The aim of this numerical experiment is to find, among 9 carbon interstitials, one whose defect formation energy is -0.6 eV within 0.1 eV. The defect formation energy is calculated with PET-OMat-S in UPET, one candidate at a time.

For each candidate, the maximum shift of a host atom is already known from previous calculations, as the table shows.

<table>
<tr><th>candidate</th><th>crystal structure</th><th>defect</th><th>max. shift of a host atom (Å)</th></tr>
<tr><td>Y</td><td>hcp</td><td>C interstitial, cell of 37 atoms</td><td>0.09</td></tr>
<tr><td>YB6</td><td>Pm-3m</td><td>C interstitial, cell of 29 atoms</td><td>0.53</td></tr>
<tr><td>BaPtSi3</td><td>I4mm</td><td>C interstitial, cell of 26 atoms</td><td>0.45</td></tr>
<tr><td>PtIrSi2</td><td>P2_1/m</td><td>C interstitial, cell of 33 atoms</td><td>0.78</td></tr>
<tr><td>SiGe2C</td><td>P3m1</td><td>C interstitial, cell of 37 atoms</td><td>0.68</td></tr>
<tr><td>ZrN</td><td>rock salt</td><td>C interstitial, cell of 55 atoms</td><td>1.41</td></tr>
<tr><td>MoSiC2</td><td>P6_3mc</td><td>C interstitial, cell of 33 atoms</td><td>0.18</td></tr>
<tr><td>SiC</td><td>R3m</td><td>C interstitial, cell of 41 atoms</td><td>0.65</td></tr>
<tr><td>Ta5NbN6</td><td>Pm</td><td>C interstitial, cell of 25 atoms</td><td>2.24</td></tr>
</table>

For carbon interstitials, earlier results indicate that a larger maximum shift of a host atom mostly comes with a higher defect formation energy, so the next candidate is picked accordingly.

We begin with the C interstitial in SiC, and the calculation gives 6.4 eV.

The result is above the target, so we continue with the C interstitial in Y, a candidate with a smaller maximum shift of a host atom (0.09 Å), and obtain -0.6 eV.

This lies within the tolerance around the target of -0.6 eV, so this crystal is the one sought, found after two runs.